The task is to find the isotropic strain at which MgO (rock salt) has a width of the top valence band of 1.99 eV, within 0.01 eV, using LDA in the unnamed plane-wave code. The choice is limited to -3, -2.5, -2, -1.5, -1, -0.5, 0, +0.5, +1, +1.5, +2, +2.5 and +3 %, since runs are possible only there.

The search starts at 0 %, which gives 1.87 eV.

The result lies below the target, and one run cannot tell which way to move. Trying -1.5 % gives 1.96 eV.

The last two runs, joined by a straight line, point to about -2.00 %. At -2 %, the nearest available setting, the value is 1.99 eV.

The search therefore ends, since the result is within the tolerance.